Among 15 crystals of three elements, we seek one with a band gap of 1.987 eV within 0.100 eV. The calculations use HSE06@PBE as implemented in GPAW 26.7.0, one candidate at a time. Before computing these properties, we relaxed each structure with PBEsol. The mean atomic mass is already known for every candidate, as listed below.

```
candidate	structure	mean atomic mass (u)
Ca3AsCl3	Pm-3m	43.1
MgBe2N2	P-3m1	14.1
Zn4TeS3	Amm2	60.7
Na3SbO3	I-43m	34.1
NaBiS2	R-3m	74.0
NaLi3F4	Pm-3m	15.0
Rb2PtCl6	Fm-3m	64.3
AgNbO3	Cmcm	49.8
Ge2SnO6	C2/c	40.0
HfSn3O8	C2/m	55.2
RbPbBr3	cubic perovskite	106.5
Na4H3F	P4/mmm	14.2
TaInO4	P-4m2	60.0
Ca4As2O	I4/mmm	46.6
Zn4Se3S	P-43m	66.3
```

Earlier results for crystals of three elements show that a higher mean atomic mass mostly goes with a smaller band gap. This trend guides the choice of candidates.

Our first candidate, NaBiS2, yields 2.110 eV.

The value lies above the target, so we move to a higher mean atomic mass. RbPbBr3 has 106.5 u and gives 1.983 eV.

With this result inside the tolerance, the search identifies this crystal and stops.